### Searching germanium-doped crystals that contain silicon for a target change in volume per atom

We have 13 germanium-doped crystals that contain silicon and want one whose change in volume per atom is 0.61 %, give or take 0.05 %. The change in volume per atom is calculated with PBE in VASP, one candidate at a time. Earlier calculations already give the distance to the site's neighbours of each candidate, listed below.

```
candidate  crystal structure                                                                defect  mean distance to neighbours (Å)
CoNiSi4                 R-3m                                            Ge-doped, cell of 24 atoms                            2.572
ZrHfSi2O8                I-4                                            Ge-doped, cell of 24 atoms                            1.777
AlW2Si3                 P4mm                                            Ge-doped, cell of 24 atoms                            2.705
ZnSiN2                Pna2_1                                            Ge-doped, cell of 32 atoms                            1.863
Si5SnC6                 P31m                                            Ge-doped, cell of 36 atoms                            2.003
LaTaSi2O8              I-4m2                                            Ge-doped, cell of 36 atoms                            1.780
HfNiSi                 I-4m2  Ge-doped, −0.75% biaxial strain in the (001) plane, cell of 24 atoms                            2.526
LaCu2Si2              I4/mmm                                            Ge-doped, cell of 25 atoms                            2.514
RuSi                   P2_13                                            Ge-doped, cell of 32 atoms                            2.757
PtIrSi2               Pmn2_1                                            Ge-doped, cell of 32 atoms                            2.638
CoNi3Si4                  R3                                            Ge-doped, cell of 32 atoms                            2.613
Y2Si3N4O3            P-42_1m                                            Ge-doped, cell of 48 atoms                            1.845
MgSiO3                  Imm2                                            Ge-doped, cell of 30 atoms                            1.903
```

Among germanium-doped crystals that contain silicon, a larger distance to the site's neighbours has mostly gone with a smaller change in volume per atom in earlier results, so that is our guide here.

1. Starting with Ge-doped ZnSiN2, we get a change in volume per atom of 1.34 %.
2. That is too high, so we moved to a crystal with a larger distance to the site's neighbours: Ge-doped LaCu2Si2, at 2.514 Å. It gives 0.67 %.
3. Going by a linear estimate from the last two results, the target lies at a distance to the site's neighbours of about 2.572 Å. The best match left is Ge-doped CoNiSi4 at 2.572 Å, giving 1.24 %.
4. Contrary to the rule of thumb, Ge-doped CoNiSi4 took us further from the target. Clearly the distance to the site's neighbours doesn't decide everything, and the search goes on. To bring the value down to the target, we chose a crystal with a larger distance to the site's neighbours, namely Ge-doped RuSi at 2.757 Å. The result is 0.65 %.

With that, we have found the crystal we wanted, and no further candidates need checking.